# Selecting one of the crystals of space group Cm by its volume per atom

We have 10 crystals of space group Cm. We want one whose volume per atom is 16.1 Å³, give or take 0.3 Å³. The volume per atom comes from PBE calculations in CP2K 2026.2, one crystal after another.

Each candidate has a known mean atomic mass, as follows:

| candidate | mean atomic mass (u) |
|---|---|
| Si3Ge2PbC2 | 57.59 |
| SiGe2PbS5 | 60.09 |
| Ti4SiGe3 | 54.68 |
| Si3Sn5C2 | 70.18 |
| Al3In3As2P4 | 58.26 |
| Si3Pb5C2 | 114.43 |
| Ir3TeSe5 | 122.12 |
| Hg4Te3Se | 158.02 |
| Si3Ge5C2 | 47.14 |
| Sc2AlGaIn2N6 | 41.69 |

Among crystals of space group Cm, earlier results link mean atomic mass and volume per atom: those with a higher mean atomic mass mostly have a larger volume per atom. This helps us pick.

We start with Al3In3As2P4. The result is 24.5 Å³.

This is too high. So the next crystal should have a lower mean atomic mass. We take Sc2AlGaIn2N6, with mean atomic mass 41.69 u. It gives 13.9 Å³.

A straight line through the last two results puts the target at a mean atomic mass of about 45.13 u. Of the remaining candidates, Si3Ge5C2 comes nearest (47.14 u). It gives 17.5 Å³.

The search ends here without a match. The results so far and the search rule place the wanted mean atomic mass between 41.69 u and 47.14 u. No untried candidate falls in that range. The closest result is that of Si3Ge5C2, at 17.5 Å³.